Selecting from crystals that contain magnesium by elastic constant C11

The question is which of 15 crystals that contain magnesium reaches an elastic constant C11 of 53.48 GPa, within 8.00 GPa. We answer it by calculating one candidate after the other with MACE-MPA-0 in MACE.

For each candidate, the table lists the volume per atom from earlier calculations.

| candidate | structure | volume per atom (Å³) |
|---|---|---|
| Mg3SiSe | P3m1 | 22.63 |
| MgGa2N2 | R-3m | 11.92 |
| Mg3HgSe2S2 | P3m1 | 26.22 |
| CaMgPt6O8 | Pm-3 | 12.26 |
| CaLaMg4 | F-43m | 28.54 |
| Mg2CdP2 | P-4m2 | 19.98 |
| Mg3CuO4 | Pm-3m | 9.59 |
| MgZnIn4O8 | F-43m | 13.19 |
| MgZn4S5 | I-4 | 20.77 |
| MgZnSe2 | R3m | 25.47 |
| MgTi2Ga | I-4m2 | 17.48 |
| Mg2ZnCdO4 | P3m1 | 13.32 |
| Mg8Hg4Te7Se4S | P3m1 | 32.44 |
| Mg4PbSb2P2 | P4/mmm | 27.36 |
| Mg3ZnO4 | P3m1 | 12.23 |

We let earlier results for crystals that contain magnesium guide the choice. In those, a larger volume per atom mostly came with a lower elastic constant C11. The search opens with Mg3ZnO4. Its elastic constant C11 is 195.48 GPa. The result is above the target. We therefore try Mg3HgSe2S2, with a larger volume per atom of 26.22 Å³, and obtain 75.74 GPa. The last two results, joined by a straight line, reach the target at a volume per atom of roughly 28.82 Å³. CaLaMg4, with 28.54 Å³, is the nearest candidate left, and its result is 54.64 GPa. The search is finished, since this crystal comes close enough to 53.48 GPa. It took three runs.